Search among films that contain oxygen for a target electron affinity

Among 12 films that contain oxygen, a crystal with an electron affinity of 4.085 eV, within 0.100 eV, is sought. Each electron affinity comes from an LDA calculation in GPAW 26.7.0, done one candidate after another. All calculations start from structures relaxed with PBEsol. The table below lists the band gap of each candidate, taken from earlier calculations.

```
candidate       crystal structure                     film  band gap (eV)
Al5InO9(0001)                   –  13 Å, In at the surface           2.03
MgBeO2(11-20)                P3m1                   13.5 Å           3.45
TiO2(100)                    C2/m                   11.7 Å           2.78
Zr3Hf2O10(100)                  –   9 Å, Hf at the surface           3.18
SnO2(110)                  rutile                   16.8 Å           0.53
K3S2Cl3O7(010)                  –    8 Å, S at the surface           3.31
ZrHfSeO3(010)                   –  10 Å, Se at the surface           1.82
LiGaO2(001)              P4_12_12                    9.6 Å           2.61
Ga2O3(001)                   C2/m                   11.3 Å           1.12
Y2O3(0001)                  P-3m1                    5.8 Å           3.86
Mg4CdO5(10-10)                  –  14 Å, Cd at the surface           1.43
SiO2(0001)                 P3_221                    7.3 Å           3.72
```

For films that contain oxygen, earlier results indicate that the electron affinity is mostly smaller where the band gap is larger, which informs the choice of candidate.

First, Ga2O3(001) is calculated, giving 6.017 eV. Since the result is too high, LiGaO2(001) is chosen for its larger band gap (2.61 eV). It gives 4.048 eV. With the target of 4.085 eV met within the tolerance, this crystal is the one that was looked for.